The goal is to find, among 11 point defects in crystals that contain titanium, one with a defect formation energy of 6.049 eV to within 0.200 eV. We compute the defect formation energy candidate by candidate, using PBEsol in VASP.

So we start from what earlier calculations give for the outward shift of the neighbours of each candidate:

| candidate | crystal structure | defect | mean outward shift of neighbours (Å) |
|---|---|---|---|
| TiZn3 | Cu3Au type | Ti-on-Zn antisite, cell of 32 atoms | 0.0 |
| Ti2TaWN2 | P4mm | Ti vacancy (site 1 of 2), cell of 23 atoms | 0.0 |
| ZrHfTi2O8 | P2 | O vacancy (site 1 of 4), cell of 23 atoms | 0.1 |
| TiTaAlC | P-3m1 | C vacancy (next to 6 Ta), cell of 31 atoms | 0.0 |
| Ti2CuW2 | Cm | W vacancy (site 2 of 2), cell of 24 atoms | 0.0 |
| Ti4Co7Ge6 | Im-3m | Ti vacancy, cell of 33 atoms | 0.0 |
| TiFe2PbO6 | R3 | Fe vacancy (site 1 of 2), cell of 39 atoms | 0.3 |
| Ti2ReB2 | P4/mbm | Re-on-Ti antisite, cell of 30 atoms | 0.0 |
| TiNbAlC | P-3m1 | C vacancy (next to 6 Ti), cell of 31 atoms | 0.1 |
| Ti8N5 | P-4m2 | Ti vacancy (site 3 of 4), cell of 25 atoms | 0.0 |
| Ti3Al8Mo | Imm2 | Ti-on-Al antisite (site 1 of 8), cell of 24 atoms | 0.0 |

So for point defects in crystals that contain titanium, earlier results say the outward shift of the neighbours and the defect formation energy mostly rise together. A larger outward shift of the neighbours tends to mean a higher defect formation energy, and we pick on that basis.

The search opens with the Ti-on-Al antisite in Ti3Al8Mo, with a defect formation energy of 0.058 eV. Below the target. Next is the O vacancy in ZrHfTi2O8, whose outward shift of the neighbours is larger at 0.1 Å, giving 5.967 eV. So the search is over, since this crystal is the one being looked for.